### Setting pressure to obtain a target lattice parameter b for InBr (Cmcm)

The question was which pressure gave InBr (Cmcm) a lattice parameter b of 11.878 Å, within 0.030 Å. It was answered with calculations using r2SCAN in VASP 6.6.1. Calculations could be carried out only at 0, 1.5, 3 and 4.5 GPa.

Starting at 0 GPa, the calculated value was 12.422 Å.

The run left the value too high. As pressure usually shortens the lattice parameters, the setting was moved to 3 GPa, and the result was 11.886 Å.

The tolerance was met at this point, and the search ended.